Sought: the share of Ge replaced by C at which Si5Ge6Pb (Cm) has a Debye temperature of 414 K, within 10 K. Calculated with PET-MAD-S 1.6 in UPET 0.3.1. No settings other than 33.3, 50, 83.3 and 100 % are available for runs.

The first run, at 100 %, gives 783 K. Because the first run, at the end of the range, already came out too high, the search moves to the remaining side and continues with 83.3 %: 638 K. A straight line through the last two runs reaches the target at about 58 %. The nearest available setting, 50 %, gives 451 K. Not far enough yet. A run further on, at 33.3 %, yields 418 K. This meets the target within the tolerance. The search ends after four runs.